For 12 films with (100) faces, the question is which one reaches an ionisation energy of 5.8 eV within 0.1 eV. One candidate after another is calculated with HSE06@PBE, using GPAW. For the relaxation of the structures, which was done first, r2SCAN was used.

Values of the band gap, taken from earlier calculations, are shown for every candidate in the table.

```
candidate	crystal structure	film	band gap (eV)
Li2SO4(100)	P2_1/c	8.1 Å	7.6
Zn3TeSeS(100)	Imm2	4.0 Å	2.8
MgTaNbO6(100)	P-42_1m	7.1 Å	4.8
Zn4TeSe2S(100)	I-42m	8.5 Å	1.2
HfSnO4(100)	P2_1/m	11.3 Å	3.7
Li2GeO3(100)	Cmc2_1	9.7 Å	5.6
Cd3SeS2(100)	Imm2	4.2 Å	2.9
RbKS3(100)	Cmc2_1	14.7 Å	2.4
GaB2N3(100)	Imm2	4.1 Å	2.3
SiGe4(100)	C2/m	5.7 Å, H-capped	2.5
GaAlN2(100)	Pca2_1	10.9 Å	3.4
GaTlTe2(100)	I4/mcm	8.4 Å	1.3
```

Earlier results for films with (100) faces show that those with a larger band gap mostly have a higher ionisation energy, and this guides the choice.

For the first candidate, MgTaNbO6(100), the ionisation energy comes out as 9.1 eV. This is too high, so a crystal with a smaller band gap comes next: GaTlTe2(100), whose band gap is 1.3 eV. It gives 5.8 eV. That crystal meets the target of 5.8 eV, and the search stops here.